## Which of the crystals that contain beryllium has the wanted volume per atom?

In this exercise, the volume per atom of 15 crystals that contain beryllium is calculated one at a time with PBE in the unnamed code until one comes within 0.80 Å³ of 12.59 Å³.

Each candidate's mean atomic mass is given below. It does not need to be calculated:

| candidate | structure | mean atomic mass (u) |
|---|---|---|
| Zn5BeO6 | Pmmm | 35.99 |
| NaBeF3 | Pmc2_1 | 17.80 |
| ZnBe2Te2Se | P6/mmm | 69.60 |
| BeS | I4_1md | 20.54 |
| Be2Ga2C3 | R-3m | 27.64 |
| Be2Ga2C3 | P6/mmm | 27.64 |
| Mg3BeS | P4mm | 22.80 |
| Mg2Be | rutile | 19.21 |
| Be2Si | Immm | 15.37 |
| Sc4Be | Pm-3m | 37.77 |
| Be5H | I4/mmm | 7.68 |
| Be7Br | Fm-3m | 17.87 |
| Be3NiS4 | P-43m | 26.75 |
| Be3Te2 | Pm-3m | 56.45 |
| BaBe | Fmmm | 73.17 |

Earlier results for crystals that contain beryllium show that those with a higher mean atomic mass mostly have a larger volume per atom, and this guides the choice. The first candidate is Be3Te2, with a volume per atom of 21.89 Å³. Since the result is too high, we pick a crystal with a lower mean atomic mass, namely Sc4Be (37.77 u), and get 23.57 Å³. Against the rule of thumb, Sc4Be takes the result further from the target. Clearly mean atomic mass is not the only factor, and the search continues. With the value above the target, Be2Si is chosen for its lower mean atomic mass of 15.37 u. It yields 12.30 Å³. The search among the candidates therefore ends with this crystal, whose result lies within the tolerance.